In this exercise, the biaxial strain in its plane is varied until the effective electron mass of MoO3 (single layer) lies within 0.02 mₑ of 0.80 mₑ. The effective electron mass is calculated with PBEsol in VASP. You may choose from 0, +0.75, +1.5 and +2.25 %, and no other settings are possible.

At 0 %, the first run gives 0.57 mₑ. Since the starting setting was an extreme one and its result came out too low, the search can only move in one direction. Trying +1.5 % gives 0.77 mₑ.

Right direction, but not far enough yet. A run at +2.25 % gives 0.85 mₑ. Since 0.80 mₑ lies between the results for the adjacent settings +1.5 % and +2.25 %, and neither is within the tolerance, no available setting fits. The best we can report is +1.5 %, giving 0.77 mₑ. Linear interpolation between the two suggests about +1.78 %.

In the table that follows, the runs described above are given in the same order as they were run.

| strain (%) | electron mass (mₑ) |
|---|---|
| 0 | 0.57 |
| 1.5 | 0.77 |
| 2.25 | 0.85 |